**Determination of the strain along [0001] under uniaxial stress at which TaN (WC type) attains a specified minimum optical phonon frequency**

Calculations with PBEsol in CP2K 2026.2 are carried out at several values of the strain along [0001] under uniaxial stress until the minimum optical phonon frequency of TaN (WC type) lies within 2.0 cm⁻¹ of 518.0 cm⁻¹. The available runs are limited to the settings 0, +1.2, +2.4 and +3.6 %.

A first run at 0 % gives 529.6 cm⁻¹. At the extreme setting used first, the value was too high. This leaves only the settings on one side to be tried. The run at +2.4 % gives 508.2 cm⁻¹.

A straight line through the last two runs reaches the target at about +1.3 %. The nearest available setting, +1.2 %, gives 519.0 cm⁻¹. The result meets the target within the tolerance, and the search stops here, after three runs.